Among 12 crystals of three elements, the aim was a density of 5.862 g/cm³ to within 0.400 g/cm³. Each candidate was calculated in turn with PBE in VASP 6.6.1.

The known mean atomic mass of all candidates is given below.

```json
[
  {"candidate": "TaSi2Ge3 (P6/mmm)", "mean atomic mass (u)": 75.8},
  {"candidate": "Sn4SeS3 (Pm)", "mean atomic mass (u)": 81.2},
  {"candidate": "TiCuF4 (P-42m)", "mean atomic mass (u)": 31.2},
  {"candidate": "GeB2C3 (P6/mmm)", "mean atomic mass (u)": 21.7},
  {"candidate": "TmOsH (P6_3/mmc)", "mean atomic mass (u)": 120.1},
  {"candidate": "LiBiSe2 (R-3m)", "mean atomic mass (u)": 93.5},
  {"candidate": "Be2CN (P-6m2)", "mean atomic mass (u)": 11.0},
  {"candidate": "Cd3TeSe2 (P6/mmm)", "mean atomic mass (u)": 103.8},
  {"candidate": "Hf3Ta2F (P-6m2)", "mean atomic mass (u)": 152.7},
  {"candidate": "Ca2SeI2 (P6/mmm)", "mean atomic mass (u)": 82.6},
  {"candidate": "BaCd3Sn2 (P6/mmm)", "mean atomic mass (u)": 118.7},
  {"candidate": "Mg5SiN2 (P6/mmm)", "mean atomic mass (u)": 22.2}
]
```

The choice was guided by earlier results for crystals of three elements: a higher mean atomic mass mostly went with a higher density.

The density of GeB2C3, the first candidate, was 2.211 g/cm³. Too low: the next choice was TaSi2Ge3, whose mean atomic mass was higher at 75.8 u. The result was 4.543 g/cm³. A straight line through the last two results put the target at a mean atomic mass of about 106.4 u. Of those left, Cd3TeSe2 came nearest, at 103.8 u, and gave 6.069 g/cm³. This crystal was the one sought, which ended the search.